## Screening crystals that contain phosphorus for a target density

The question is which of 12 crystals that contain phosphorus has a density of 3.16 g/cm³, to within 0.10 g/cm³. The density is calculated for one candidate at a time with PBEsol in VASP. The mean atomic mass of every candidate is already known and is listed below.

```
candidate,structure,mean atomic mass (u)
Zr4P3N,Pm-3m,59
NaPTeSe,R3m,65
CaP2C,R-3m,29
NaSrP,P-62m,47
CdSnP2,I-42d,73
Al4As3P,Pm-3m,45
TaRuP2,Pmm2,86
Al3GaPN3,P1,28
LiLaSnP2,Pmmm,65
Li2FeP2Te6,P312,82
GaIn4BAs3P3,Cm,71
TaP4,P4/mmm,61
```

The choice is steered by earlier results for crystals that contain phosphorus, in which mean atomic mass and density mostly rise together, a higher mean atomic mass going with a higher density.

First up is GaIn4BAs3P3, which gives 5.16 g/cm³.

That is too high, so a crystal with a lower mean atomic mass is next: NaSrP, whose mean atomic mass is 47 u. It gives 3.17 g/cm³.

This crystal meets the target of 3.16 g/cm³, so no further candidates need checking.